Runs with PBE in VASP 6.6.1 determine at which biaxial strain in the (001) plane the volume per atom of MnCd2Cu (P4/mmm) comes to 17.303 Å³, within 0.004 Å³. Runs can be made at -2.4, -1.2, 0, +1.2 and +2.4 % and at no other settings.

Starting at 0 %, the result is 17.236 Å³. The current value is too low, and stretching a crystal usually gives it more volume. The search therefore moves to +1.2 %, which yields 17.292 Å³.

The step was too small. Going further, to +2.4 %, gives 17.302 Å³. This is within tolerance of the target, 17.303 Å³, and the search ends after three runs.